**Adjusting strain along [001] under uniaxial stress to obtain a given uniaxial stress for Sn (I4_1/amd)**

The question taken up next concerns Sn (I4_1/amd): which strain along [001] under uniaxial stress gives it a uniaxial stress of -0.454 GPa, to within 0.070 GPa? It is settled by calculations with PET-MAD-S 1.6 in UPET. Calculations are available at -1, -0.5, +0.5 and +1 % and at no other settings.

The search opens with a run at +1 %, which gives 0.582 GPa. With the current result too high, the next step follows from the fact that more stretching needs more tensile stress. That step is -0.5 %, and its value is -0.438 GPa. The target of -0.454 GPa is thereby met within the tolerance, after two runs in all.